The task is to find, among 13 crystals of four elements, one whose effective hole mass is 0.8 mₑ within 0.1 mₑ. The effective hole mass comes from LDA (VWN) calculations in FLEUR, run for one candidate at a time. Before these calculations, the structures had been relaxed with PBEsol.

Here is the band gap of each candidate, taken from earlier calculations:

| candidate | structure | band gap (eV) |
|---|---|---|
| BaHfAl2O6 | P4/mmm | 2.036 |
| LuScInN3 | I4mm | 0.329 |
| Sc4AlGaN6 | C2/m | 0.592 |
| Ba2ZrPbO6 | P4/mmm | 0.550 |
| CdPb3Se2S2 | R3m | 0.379 |
| YScInN3 | I4mm | 0.546 |
| ZnCdSeS | Pmm2 | 0.768 |
| BaCuSF | P4/nmm | 1.460 |
| Mg3ZnS2O2 | Cmmm | 2.125 |
| YScGaN3 | Imm2 | 0.847 |
| KTiCuN2 | P-4m2 | 1.025 |
| Cs2LiBiBr6 | Fm-3m | 2.791 |
| LaAlGa2O6 | R3 | 2.979 |

Earlier results for crystals of four elements show that those with a larger band gap mostly have a larger effective hole mass. That guides the choice of the next candidate.

First up is Cs2LiBiBr6. Its effective hole mass comes out at 1.4 mₑ. Too high. The next candidate is BaHfAl2O6, whose band gap is smaller at 2.036 eV, and it gives 2.2 mₑ. BaHfAl2O6 broke the rule of thumb and moved the result away from the target, so more than the band gap is involved. The search continues. To bring the value down, the next candidate has a smaller band gap: LuScInN3 (0.329 eV). The result is 0.3 mₑ. A straight line through the last two results puts the target at a band gap of about 0.778 eV. Of the remaining candidates, ZnCdSeS comes closest with 0.768 eV, and it gives 0.2 mₑ. The value for ZnCdSeS went away from the target despite its band gap, so that property alone does not settle it. The search goes on from here. Since the value falls short, a candidate with a larger band gap comes next. That is BaCuSF (1.460 eV), which gives 0.8 mₑ. With this result inside the tolerance, the search is complete after five runs.